We want to find, among 9 crystals of space group Cm, one whose minimum direct gap is 2.39 eV to within 0.08 eV. Each candidate is calculated in turn with LAK in VASP 6.6.1. The geometries were taken from an earlier relaxation with r2SCAN. Below, each candidate is shown with its mean atomic mass, known beforehand.

| candidate | mean atomic mass (u) |
|---|---|
| Si3Ge2SnC2 | 46.5 |
| In2AsP | 83.9 |
| Al2InBP4 | 37.9 |
| AlGaSb4N6 | 55.6 |
| Al4In2P5N | 42.2 |
| Al2InBAs4 | 59.9 |
| NbVO5 | 32.0 |
| In3SbAsP | 95.4 |
| Al2InBN4 | 29.5 |

Earlier results for crystals of space group Cm show that those with a higher mean atomic mass mostly have a smaller minimum direct gap, and this guides which candidate to try next.

1. The first candidate is Al4In2P5N, and its minimum direct gap comes out as 0.64 eV.
2. Because the result is too low, we choose Al2InBN4 next, whose mean atomic mass of 29.5 u is lower. Its value is 2.85 eV.
3. Drawing a straight line through the two latest results suggests a mean atomic mass of roughly 32.1 u. The closest remaining crystal is NbVO5, at 32.0 u, which yields 2.36 eV.

That matches the target of 2.39 eV closely enough, and this crystal is the one the search was after.